### Ba2ZrTiO6 (Fm-3m): pressure needed for a given mean nearest-neighbour distance

Goal: find the pressure at which the mean nearest-neighbour distance of Ba2ZrTiO6 (Fm-3m) reaches 2.152 Å, within 0.002 Å. Calculated with rigid-ion Morse in LAMMPS 22 Jul 2025. The available settings are 0, 2.5, 5, 7.5 and 10 GPa. Nothing in between can be run.

Started at 0 GPa. Result: 2.180 Å. So far the value is too high. We know that pressure usually brings the atoms closer together. That points to 2.5 GPa, which gives 2.168 Å.

From a straight line through the last two results: about 5.8 GPa. Nearest setting, 5 GPa, gives 2.158 Å. A line through the last two points hits the target near 6.5 GPa. Closest option is 7.5 GPa. Got 2.148 Å. None of the settings gives a result within the tolerance. The target, 2.152 Å, lies between the results of the neighbours 5 GPa and 7.5 GPa. 7.5 GPa is nearest, with 2.148 Å. A straight line between them gives about 6.5 GPa at the target.

The runs above, listed in order:

| pressure (GPa) | mean nearest-neighbour distance (Å) |
|---|---|
| 0 | 2.180 |
| 2.5 | 2.168 |
| 5 | 2.158 |
| 7.5 | 2.148 |